### Finding the biaxial strain in the (0001) plane at which Al2AsP (R3m) reaches a chosen volume per atom

Using tblite and GFN1-xTB, we search for the biaxial strain in the (0001) plane at which Al2AsP (R3m) reaches a volume per atom of 21.311 Å³ within 0.030 Å³. Calculations are available only at the following settings: -1, -0.5, 0, +0.5 and +1 %.

A first calculation at 0 % returns 21.446 Å³.

The value so far is too high. Because stretching a crystal usually gives it more volume, the next setting should lie on the side this indicates, so we try -0.5 %. It gives 21.295 Å³.

Here the result meets the target within the tolerance, and the search is complete after two runs.